The question was at which strain along [010] under uniaxial stress the uniaxial stress of FeCo7 (Cmm2) comes to −3.467 GPa, within 0.600 GPa. I answered it by calculations with MACE-MPA-0 in MACE. As it stands, we can compute results at -2, -1, +1 and +2 % and at no other settings.

The first run, at −2 %, gave −6.442 GPa. With the result too low, I relied on the fact that more stretching needs more tensile stress. That points towards +1 %, which gave 2.994 GPa. A linear estimate based on the last two runs gives about −1.1 %, so I took the nearest available setting, −1 %. It gave −3.148 GPa. With this result the target is met within the tolerance, after three runs.